This entry follows a search through 13 crystals that contain aluminium for a Debye temperature of 307.82 K, within 20.00 K. Each candidate is calculated in turn with HSE06, using VASP. Earlier calculations have already provided the volume per atom for all candidates. They are:

| candidate | structure | volume per atom (Å³) |
|---|---|---|
| Mg2Al3GaO8 | R-3m | 9.660 |
| AlCuSe2 | I-42d | 21.888 |
| Al4GaAs3P2 | I-4m2 | 21.821 |
| MgAl2O4 | spinel | 9.416 |
| Al2GaAg3S6 | P31m | 18.529 |
| Al4CN2O | I-42m | 10.755 |
| LaAlO3 | R-3c | 10.834 |
| AlAgTe2 | I-42d | 30.786 |
| NbAlPb2O6 | Fm-3m | 11.987 |
| Al4SeCN2 | I-42m | 13.082 |
| AlAgS2 | P3m1 | 18.354 |
| Sr2NbAlO6 | Fm-3m | 11.739 |
| MgZrAlIr | F-43m | 16.414 |

For crystals that contain aluminium, earlier results point to a rule: a larger volume per atom usually means a lower Debye temperature. That guides the choice of candidates.

The first candidate is Al4GaAs3P2, with a Debye temperature of 437.00 K. Too high. We move to a larger volume per atom and try AlCuSe2 (21.888 Å³), which gives 300.89 K. That matches the target of 307.82 K, so the search ends here.